Searching among crystals of space group P4/mmm that contain oxygen for a given elastic constant C11

Among 13 crystals of space group P4/mmm that contain oxygen, we look for one whose elastic constant C11 comes to 191.20 GPa, allowing 6.00 GPa. The elastic constant C11 is obtained with SevenNet-l3i5 in SevenNet, candidate by candidate. Values of the formation energy, known from earlier calculations, are available for all candidates and are gathered below.

\begin{tabular}{lr}
\hline
candidate & formation energy (eV/atom) \\
\hline
YCd4PO4 & -1.251 \\
HfTiPb2O6 & -2.407 \\
KLaZr2O6 & -3.133 \\
Ce3ZrO8 & -3.392 \\
Ca2ZrHfO6 & -3.155 \\
SrHf2SnO6 & -2.893 \\
ZrNbPb2O6 & -2.149 \\
Ba2ScSbO6 & -2.588 \\
LiNb4O5F & -2.177 \\
Gd2TiAlO6 & -3.105 \\
CsLaSb2O7 & -1.935 \\
BaCaNb2O6 & -2.710 \\
Ba2ScBiO6 & -2.369 \\
\hline
\end{tabular}

In the search that follows, one guide is the trend seen earlier for crystals of space group P4/mmm that contain oxygen: where the formation energy is higher, the elastic constant C11 is mostly lower.

1. Calculated first, KLaZr2O6 has an elastic constant C11 of 286.33 GPa.
2. With the last value too high, LiNb4O5F is taken next, as its formation energy (-2.177 eV/atom) is higher. The calculation yields 400.65 GPa.
3. The result for LiNb4O5F moved away from the target, against the rule of thumb, so the formation energy is evidently not all that counts. The search therefore continues. With the last value too high, YCd4PO4 is taken next, as its formation energy (-1.251 eV/atom) is higher. The calculation yields 160.31 GPa.
4. This is too low, so a crystal with a lower formation energy comes next: CsLaSb2O7, with -1.935 eV/atom. It gives 188.74 GPa.

With this result inside the tolerance, the search among the crystals stops here.